The question is which of 9 crystals of space group Cmc2_1 has a maximum zone-centre phonon frequency without LO shift of 834.3 cm⁻¹, within 20.0 cm⁻¹. The maximum zone-centre phonon frequency without LO shift is calculated with PET-OMat-S+D3(BJ) in UPET 0.3.1, one candidate at a time.

Previous calculations have already provided the volume per atom of all candidates, as shown here:

| candidate | volume per atom (Å³) |
|---|---|
| GaIn2P3 | 23.60 |
| In2S3 | 23.69 |
| In2Te3 | 33.29 |
| ScHS2 | 19.03 |
| In2BN3 | 11.44 |
| In3BN4 | 12.42 |
| GaInS3 | 22.18 |
| In2O3 | 12.82 |
| Zn2CdO3 | 13.46 |

Earlier results for crystals of space group Cmc2_1 show that those with a larger volume per atom mostly have a lower maximum zone-centre phonon frequency without LO shift. That is a useful guide when choosing the next candidate.

Starting with Zn2CdO3, the result is 517.9 cm⁻¹.

We are below the target, so I chose In2BN3, which has a smaller volume per atom (11.44 Å³). The calculation gives 846.8 cm⁻¹.

So this crystal is the one, found after two runs.